### Screening crystals that contain gadolinium for a target maximum atomic spin moment

The goal was to identify which of 14 crystals that contain gadolinium has a maximum atomic spin moment of 6.861 μB to within 0.008 μB. For this purpose, the maximum atomic spin moment was calculated with PBEsol in the unnamed code, one candidate after another.

The following table gives, for each candidate, the mean nearest-neighbour distance known from earlier calculations.

```
candidate	mean nearest-neighbour distance (Å)
Gd3GaO6 (Cm)	2.07
LaGdCuO4 (Cmcm)	2.14
Ce2GdO3 (P-3m1)	2.42
Gd2O3 (Ia-3)	2.28
GdAs (rock salt)	2.90
GdCo4Ni (Cmmm)	2.45
LaGdY10 (Cm)	3.49
LaGdCuO4 (I4mm)	2.14
GdGa3O6 (C2/m)	1.90
GdY3Cu2O8 (Amm2)	2.09
GdIn3 (Cu3Au type)	3.24
KGdTe2 (R-3m)	3.19
GdNi5 (P6/mmm)	2.46
Gd2CuO4 (I4/mmm)	2.12
```

Since earlier results for crystals that contain gadolinium show that a larger maximum atomic spin moment is mostly found where the mean nearest-neighbour distance is larger, the search was directed accordingly. The first candidate, KGdTe2, gives a maximum atomic spin moment of 6.955 μB. This is above the target, so we turned to a crystal with a smaller mean nearest-neighbour distance, namely GdAs (2.90 Å), which gives 6.933 μB. Going by a linear estimate through the last two results, the target lies at a mean nearest-neighbour distance near 1.95 Å. Among the remaining crystals, GdGa3O6 is closest with 1.90 Å, and it gives 6.847 μB. A straight line through the last two results puts the target at a mean nearest-neighbour distance of about 2.06 Å. Of those left, Gd3GaO6 comes nearest (2.07 Å), and it gives 6.834 μB. Contrary to the rule of thumb, the result for Gd3GaO6 moved away from the target, indicating that the mean nearest-neighbour distance is not the sole factor, and the search continued with the remaining candidates. As the value lies below the target, the search continued with LaGdCuO4 (Cmcm), which has a larger mean nearest-neighbour distance of 2.14 Å and gives 6.764 μB. The result for LaGdCuO4 (Cmcm) did not follow the expected trend and moved away from the target, a reminder that the mean nearest-neighbour distance is not all that matters. The search went on from there. As the value lies below the target, the search continued with GdNi5, which has a larger mean nearest-neighbour distance of 2.46 Å and gives 6.867 μB. Its value matches the target of 6.861 μB within the tolerance, so this is the crystal that was sought.